Calculations with PBEsol in the unnamed plane-wave code are used to locate the biaxial strain in the (010) plane at which the density of SiGeO4 (C222_1) reaches 3.10 g/cm³ to within 0.01 g/cm³. Runs are limited to -1, -0.5, 0, +0.5 and +1 %, and no intermediate settings are available.

The initial calculation at 0 % yields 3.13 g/cm³. Physically, stretching a crystal usually lowers its density. As the value so far is too high, the next run was made with +1 %, which yields 3.07 g/cm³.

The last two results define a straight line that meets the target at about +0.50 %. At +0.5 %, the nearest setting available, the value is 3.10 g/cm³. The deviation from the target is now within the tolerance. In all, three runs were made.